To find out which pressure gives ZrC (rock salt) a mean nearest-neighbour distance of 2.34 Å, within 0.01 Å, we carry out a series of PBEsol calculations in VASP 6.6.1. Calculations are available only at the following settings: 0, 5, 10, 15 and 20 GPa.

We begin at 20 GPa and obtain 2.28 Å.
The value so far is too low. Since pressure usually brings the atoms closer together, the next setting to try is 10 GPa, which gives 2.31 Å.
Following a straight line through the previous two results leads to about 0.0 GPa, so the next run is at 0 GPa. It gives 2.34 Å.
This is close enough to 2.34 Å to end the search, which took three runs in total.

It is useful to see these runs side by side, so the table below repeats each of them in the order in which it was made.

```
pressure (GPa)  mean nearest-neighbour distance (Å)
20                                             2.28
10                                             2.31
0                                              2.34
```